Which of 12 crystals that contain indium comes to a Debye temperature of 797 K, within 10 K? Calculations with PET-OMAD-S in UPET 0.3.1, made one candidate at a time, answer this. Earlier calculations give the volume per atom for every candidate, as shown below.

| candidate | structure | volume per atom (Å³) |
|---|---|---|
| Al3In | Cu3Au type | 18.623 |
| ScAl2In3N6 | Cm | 13.496 |
| GaIn3N4 | P-43m | 14.403 |
| GaInAs2 | P3m1 | 25.497 |
| GaInN2 | P4/nmm | 11.147 |
| AlGa2In2As5 | R3m | 24.966 |
| GaIn2P3 | I-4m2 | 23.569 |
| Al3InP4 | Pm | 21.595 |
| Sc8AlInN10 | P2/m | 11.013 |
| Y2Ga3InN6 | P31m | 14.190 |
| In3As2N | I-4m2 | 23.330 |
| AlInF6 | R-3 | 12.918 |

Earlier results show a tendency among crystals that contain indium: a larger volume per atom mostly goes with a lower Debye temperature. This served as a guide for the choice.

I began with GaIn3N4, which gave 408 K. To bring the value up, I chose Sc8AlInN10, whose volume per atom is smaller at 11.013 Å³. Its result was 800 K. That places the crystal within the tolerance, and the search among the candidates ended there.